Determination of the strain along the line at right angles to a shortest lattice vector under uniaxial stress at which Bi3Sb3Te6Se2S (single layer) attains a specified mean nearest-neighbour distance

A value of the strain along the line at right angles to a shortest lattice vector under uniaxial stress is sought for which Bi3Sb3Te6Se2S (single layer) has a mean nearest-neighbour distance of 2.9354 Å, within 0.0010 Å. The mean nearest-neighbour distance is calculated with PBE using GPAW 26.7.0. Calculations are available only at the settings 0, +1.5, +3 and +4.5 %.

Starting at 0 %, the calculation yields 2.9628 Å. At the outermost setting used in the first run, the value came out too high, which leaves only the settings on one side. Of these, +1.5 % is taken next and gives 2.9590 Å. Since the target was approached but not reached, the search is continued to +3 %, where 2.9537 Å is obtained. The result moved toward the target without reaching it. Continuing to +4.5 % gives 2.9355 Å. Accordingly, +4.5 % is the setting sought, with a value of 2.9355 Å.